This search looks for the strain along [0001] under uniaxial stress that gives CdS (wurtzite) a transverse strain of 0.19 %. The tolerance is 0.04 %. Each run uses Stillinger-Weber in LAMMPS. Settings are fixed in advance. They are -2, -1, +1 and +2 %, and runs are possible at these only.

The opening run uses −2 %. It yields 0.41 %. So far the result is too high. Since a crystal that is stretched in one direction usually shrinks across it, the search moves to −1 %. That run gives 0.20 %. That is close enough to 0.19 %. No further runs are needed.